Goal: among 10 crystals that contain zinc, a crystal with a band gap of 1.275 eV (within 0.050 eV). Each candidate was run singly with PW91 in GPAW. The crystal structures had been relaxed with PBE before these calculations. Listed below is the mean atomic mass of each candidate, known in advance.

| candidate | mean atomic mass (u) |
|---|---|
| MgZn5TeS5 (P3m1) | 53 |
| ZnSnO3 (R3c) | 46 |
| Zn2Hg2SeS3 (P3m1) | 88 |
| MgZn3Se2S2 (P3m1) | 55 |
| ZnO (zinc blende) | 41 |
| ZnAg2O2 (P2_1/c) | 63 |
| MgZn3O4 (Pm) | 36 |
| Zn3Te2Se (I-4m2) | 88 |
| ZnCd (WC type) | 89 |
| Zn3SO2 (Cmc2_1) | 43 |

Among crystals that contain zinc, a higher mean atomic mass had mostly gone with a smaller band gap in earlier results. The search was steered by this.

1. Started with ZnO, which gave 0.644 eV.
2. The last result was below the target. Next was MgZn3O4, chosen for its lower mean atomic mass of 36 u, and it gave 1.281 eV.

That matched the target of 1.275 eV within the tolerance, and the search among crystals stopped here.